# The minimum direct gap of crystals that contain sulfur: finding a match to a target

Which of 11 crystals that contain sulfur has a minimum direct gap of 0.4 eV, within 0.1 eV? The minimum direct gap is calculated with WC in Quantum ESPRESSO, one candidate at a time. These calculations use structures previously relaxed with PBEsol.

For all candidates the mean atomic mass is known beforehand:

```
candidate           mean atomic mass (u)
Cd5HgSe3S3 (Cm)                     91.3
ZnS (P6_3/mmc)                      48.7
ZrS2 (P4_2/nmc)                     51.8
NaInS2 (R-3m)                       50.5
Be2Cd3TeS4 (I-4m2)                  61.1
Pb2SeS (R-3m)                      131.4
ZrS2 (Pca2_1)                       51.8
AlCuS2 (I-42d)                      38.7
Zn2SeS (R3m)                        60.4
HgSnS2 (P3m1)                       95.9
Pb5Se2S3 (R-3m)                    129.0
```

In earlier results for crystals that contain sulfur, mean atomic mass and minimum direct gap mostly move in opposite directions, a higher mean atomic mass coming with lower values of minimum direct gap. The next candidate is chosen accordingly.

The first result, for Be2Cd3TeS4, is 0.7 eV.

This is above the target. A candidate with a higher mean atomic mass should help, and Cd5HgSe3S3 has one, at 91.3 u. Its result is 0.4 eV.

Being close enough to 0.4 eV, this crystal ends the search.